We seek the biaxial strain in the (0001) plane at which BiFeO3 (R3c) has a volume per atom of 12.42 Å³. A deviation of 0.02 Å³ is accepted. The volume per atom is calculated with PBE, using VASP. Only the settings -2.25, -1.5, -0.75 and 0 % can be computed. Values between them are not available.

A first calculation at 0 % yields 12.77 Å³. So far the result is too high. It is known that stretching a crystal usually gives it more volume. The search therefore moves to -1.5 %. The value there is 12.54 Å³.

A straight line through the two latest results suggests about -2.28 %. Since -2.25 % is the nearest setting, we run there. It gives 12.43 Å³. This is within the tolerance. No further run is needed.